At which biaxial strain in the (0001) plane does the minimum direct gap of MoS2 (P6_3/mmc) reach 1.93 eV, within 0.04 eV? This is answered here by calculations with G0W0@PBE in ABINIT. Structural relaxation was done beforehand, with rev-vdW-DF2. For reference, the available settings are -1.5, 0, +1.5 and +3 %, and no others.

The first run, at 0 %, gives 2.26 eV. This is too high. One run does not show which way to go, so a second run is made at −1.5 %. It gives 2.46 eV. The last two points define a straight line that meets the target at about +2.5 %. At +3 %, the closest available setting, the value is 1.87 eV. The results at 0 % and +3 % fall on either side of the target. A run at +1.5 %, in between, gives 2.05 eV. No setting meets the target of 1.93 eV. The neighbouring settings +1.5 % and +3 % give results on either side of it, and both fall outside the tolerance. Of these, +3 % comes closest at 1.87 eV. Interpolating linearly, the target would be reached at about +2.5 %.